Going through crystals that contain barium for one with the wanted bulk modulus

Which of these 10 crystals that contain barium has a bulk modulus of 12.5 GPa, give or take 2.0 GPa? We work through them one by one with PET-MAD-S 1.6 runs in UPET 0.3.1. From earlier calculations we already know the volume per atom for every candidate. Here they are:

```
candidate       structure  volume per atom (Å³)
BaMgBr2F2              Cm                  23.5
CsRb3Ba4I12            Pm                  48.0
BaCaGa2Bi2           P2/m                  31.4
BaSi2              P4_332                  25.3
BaAlGa              P-6m2                  29.7
BaW2Se6              C2/m                  28.8
BaCdW2O8              I-4                  14.5
BaW2O6               C2/m                  15.2
Ba4Mg2In2SiGe3       Fmm2                  31.1
Ba4H3Cl4F           I-42m                  23.3
```

For crystals that contain barium, past results show volume per atom and bulk modulus mostly moving in opposite directions: a larger volume per atom, a lower bulk modulus. That steers the search.

Starting with BaCdW2O8: 81.9 GPa. Since the value exceeds the target, the next candidate is Ba4Mg2In2SiGe3, whose volume per atom is larger at 31.1 Å³. Its result is 38.1 GPa. The last result is above the target, so the search moves to a larger volume per atom. CsRb3Ba4I12, with 48.0 Å³, gives 12.4 GPa. That settles it: this is the crystal we were looking for.